Searching crystals that contain cadmium for a specified effective electron mass

The aim is to identify, among 16 crystals that contain cadmium, a crystal whose effective electron mass is 0.585 mₑ within 0.020 mₑ. Candidates are calculated sequentially with SCAN, using VASP. For each candidate, the band gap from earlier calculations is given in the following table.

```
candidate,structure,band gap (eV)
Zr2CdHgS6,R32,1.1
KCdHCO3,P-6m2,1.9
MgCd2Se3,Imm2,1.6
Y2CdS4,spinel,1.5
NaCdCuTe2,P-4m2,0.6
CdSe,zinc blende,0.9
Sc2CdS4,spinel,1.3
Mg2BeCd2HgS6,Pm,2.0
MgCdGe2As4,I-4,0.6
Mg2BeCd2HgTe6,Pm,1.4
CdPbS2,R3m,1.2
ZnCdSn2O6,Cm,1.4
CsLuCdS3,Cmcm,3.2
MgZn2CdO4,Pm,1.2
Cd4Te3Se,P3m1,0.7
Al2CdS4,spinel,3.0
```

For crystals that contain cadmium, earlier results indicate that the effective electron mass is mostly larger where the band gap is larger. This trend is used to select the next candidate.

1. The first calculation, for NaCdCuTe2, gives 0.078 mₑ.
2. The result is too low. The next candidate therefore has a larger band gap: Al2CdS4, at 3.0 eV, which gives 0.438 mₑ.
3. With the value too low, the next choice is CsLuCdS3, whose band gap of 3.2 eV is larger. The calculation gives 0.582 mₑ.

This lies within the tolerance, which identifies this crystal as the one sought.